The question is at which pressure the density of GaInCu2O4 (C2/m) comes to 6.361 g/cm³ to within 0.020 g/cm³. It is answered by calculations with r2SCAN in the unnamed plane-wave code. Calculations can be carried out at the following settings only: 0, 2.5, 5 and 7.5 GPa.

Starting at 5 GPa, the calculation yields 6.561 g/cm³. The current result is too high. It is known that pressure raises the density, so the search moves to 2.5 GPa, where the value is 6.460 g/cm³. On a linear estimate the target lies at about 0.0 GPa. Of the settings available, 0 GPa is nearest. It gives 6.355 g/cm³. That lies within the tolerance, and no further runs are needed.